Among 12 crystals that contain zinc, a crystal with a band gap of 0.588 eV ± 0.080 eV is sought. Candidates are calculated one after another using GPAW at the PBE level. These calculations start from structures relaxed with a different method, PBEsol.

The mean atomic mass is known for all candidates, as shown in the table.

```
candidate      structure  mean atomic mass (u)
MgZnSeS              R3m                  50.2
Sr3Ca3ZnAu2Hg       Amm2                 104.3
ZnSiP2             I-42d                  38.9
ZnSn5O6            P-3m1                  62.9
Zn7CdTe4Se2S2         Pm                  81.4
HfZnCu2S4            I-4                  62.4
MgZn2SnO4             P1                  42.2
CaZn5CdPt5          P3m1                 121.2
ZnSiN2              P3m1                  30.4
Cs6ZnCdCl10        I-42m                  73.9
Zn3CdTe2S2          Amm2                  78.5
MgZn2Cd2O5            Cm                  46.0
```

For crystals that contain zinc, earlier results indicate that the band gap is mostly smaller where the mean atomic mass is higher. The candidates are chosen on this basis.

1. Starting with Zn7CdTe4Se2S2, a value of 0.469 eV was obtained.
2. Being below the target, the result points to a lower mean atomic mass. For Zn3CdTe2S2 (mean atomic mass 78.5 u), the calculation gave 0.611 eV.

This crystal reproduces 0.588 eV within the tolerance and is therefore the one that was looked for.